## Tuning the volume per atom of HfTa2NbC4 (I4/mmm) by biaxial strain in the (110) plane

At which biaxial strain in the (110) plane does the volume per atom of HfTa2NbC4 (I4/mmm) come to 11.483 Å³, within 0.020 Å³? We answer this with calculations using PBEsol in Quantum ESPRESSO 7.5. The settings available for the runs were 0, +0.75, +1.5 and +2.25 %, and no others.

The first run, at 0 %, gives 11.229 Å³.
The value so far is too low. Since stretching a crystal usually gives it more volume, the next setting should lie on the side that corrects this, so we try +0.75 %, which gives 11.351 Å³.
The straight line through the last two points meets the target at roughly +1.56 %. At +1.5 %, the closest available setting, the result is 11.475 Å³.
The result is within the tolerance, so the search is complete after three runs in total.